### Matching a chosen surface energy within films with (010) faces that contain arsenic

Of 13 films with (010) faces that contain arsenic, one is sought whose surface energy is 0.631 J/m², within 0.010 J/m². Runs use PET-OMat-S in UPET 0.3.1, one candidate after another.

The mean nearest-neighbour distance of every candidate is already known from earlier calculations. The values are these.

```
candidate	crystal structure	film	mean nearest-neighbour distance (Å)
Al2SbAs(010)	Cm	7.9 Å	2.6024
Ga3As2P(010)	Imm2	17.8 Å	2.4175
Al3Sb2As(010)	Imm2	6.3 Å	2.5606
In5Sb2AsP2(010)	Cm	6.5 Å	2.6470
Al4GaAs5(010)	Cm	8.0 Å	2.4591
Al6SbAs4P(010)	Cm	12.3 Å	2.4481
InAs(010)	rock salt	12.3 Å	2.7984
CdPbAsP(010)	Cc	8.6 Å	2.6153
Ga3AlAs4(010)	Cm	8.1 Å	2.4574
AlGa2In2As5(010)	Cm	8.2 Å	2.5096
AlGaSbAs(010)	Cm	6.3 Å	2.5254
GaAlAs2(010)	Cm	8.0 Å	2.4640
CoPdAs(010)	Pnma	3.7 Å	2.3926
```

Earlier results suggest a rule for films with (010) faces that contain arsenic. Those with a larger mean nearest-neighbour distance mostly show a lower surface energy, and the next candidate is picked accordingly.

1. For Al4GaAs5(010), the first candidate, the surface energy is 0.677 J/m².
2. That is too high, so next comes a crystal with a larger mean nearest-neighbour distance: GaAlAs2(010), at 2.4640 Å. It gives 0.633 J/m².

This crystal is the one sought. The search is complete after two runs.